We look for the biaxial strain in the (001) plane at which Ba2Si (antifluorite) has a density of 4.139 g/cm³, within 0.010 g/cm³, using PBEsol in Quantum ESPRESSO. Keep in mind that runs can be done only at -1.5, -0.75, 0, +0.75 and +1.5 %.

The search begins with a run at 0 %, which gives 4.185 g/cm³. Our value is too high. It is known that stretching a crystal usually lowers its density. Following that, we try +0.75 % and obtain 4.139 g/cm³. That is close enough to the target of 4.139 g/cm³, and the search stops.